### Identifying a crystal with a prescribed Young's modulus among crystals of 5 elements

Among 8 crystals of 5 elements, one with a Young's modulus of 138.96 GPa within 6.00 GPa is sought. Candidates are calculated one after the other with PET-OMAD-S using UPET. Earlier calculations provide the mean nearest-neighbour distance for every candidate. These values are collected below.

| candidate | mean nearest-neighbour distance (Å) |
|---|---|
| Mg3ZnTeSe2S (Amm2) | 2.5177 |
| ZnCuAgSiS4 (I-4) | 2.2325 |
| Ag3AuHg4Te4I4 (Pm) | 2.7191 |
| Ti4NbW2MoSi8 (Amm2) | 2.5791 |
| Ba2SrAl3Si3H3 (R3) | 2.1319 |
| Al2InBSb2As2 (Amm2) | 2.3859 |
| ZrHfTi2Nb2N6 (P3m1) | 2.1671 |
| YSc2Al2InN6 (P1) | 1.9765 |

In selecting candidates, use is made of the observation, based on earlier results for crystals of 5 elements, that a larger mean nearest-neighbour distance is mostly associated with a lower Young's modulus.

1. The search begins with Mg3ZnTeSe2S, for which the calculation gives 42.54 GPa.
2. Since the result falls short of the target, the next candidate is chosen with a smaller mean nearest-neighbour distance. This is ZnCuAgSiS4, with a mean nearest-neighbour distance of 2.2325 Å, and its calculation yields 75.29 GPa.
3. To raise the result, a candidate with a smaller mean nearest-neighbour distance is selected, namely Ba2SrAl3Si3H3 (2.1319 Å). It yields 90.19 GPa.
4. This value is too low, so a crystal with a smaller mean nearest-neighbour distance is considered next: YSc2Al2InN6, whose mean nearest-neighbour distance is 1.9765 Å. It gives 139.91 GPa.

The deviation from the target lies within the tolerance. This crystal is accordingly the one sought, found after four runs.